### Search over biaxial strain in the (100) plane for a target density in Li2SiO3 (Cmc2_1)

This section describes a search for the biaxial strain in the (100) plane that brings the density of Li2SiO3 (Cmc2_1) to 2.74 g/cm³, within a tolerance of 0.01 g/cm³. All runs used LDA in the unnamed plane-wave code. Runs could be performed only at -2.4, -1.6, -0.8 and 0 %.

At 0 %, the first calculation yields 2.66 g/cm³. Our value is too low. We know that stretching a crystal usually lowers its density, so the next setting to try is -1.6 %, and it yields 2.72 g/cm³. The linear estimate based on the last two runs is about -2.13 %. At -2.4 %, the nearest setting available, the result is 2.75 g/cm³. This is within the tolerance of the target, and the search ends here.